Using PBE+D3(BJ) in PySCF 2.15.1, we calculate the band gap of 10 crystals of space group P3m1 one at a time until one reaches 0.78 eV, within 0.06 eV. Before these calculations, the structures were relaxed with PBEsol, which is not the method used for the values themselves.

For each candidate, the mean atomic mass is known in advance, as the following table shows.

| candidate | mean atomic mass (u) |
|---|---|
| Si3SnC4 | 31.38 |
| Al2GaAs2P | 50.75 |
| Cd4TeSeS2 | 90.04 |
| GaInN2 | 53.14 |
| In3SbAsP | 95.35 |
| AlGa2N3 | 34.74 |
| CdZnS2 | 60.48 |
| AlGa2As3 | 65.20 |
| AlGa2P3 | 43.23 |
| AlGa2Sb3 | 88.62 |

For crystals of space group P3m1, earlier results indicate that the mean atomic mass and the band gap mostly move in opposite directions, with a higher mean atomic mass going with a smaller band gap. We let this guide the search.

The search starts with Cd4TeSeS2, for which the result is 0.00 eV. Since the result is below the target, we turn to a crystal with a lower mean atomic mass, namely AlGa2As3 (65.20 u). It gives 0.76 eV. This is the crystal we were looking for, so the search ends here after two runs.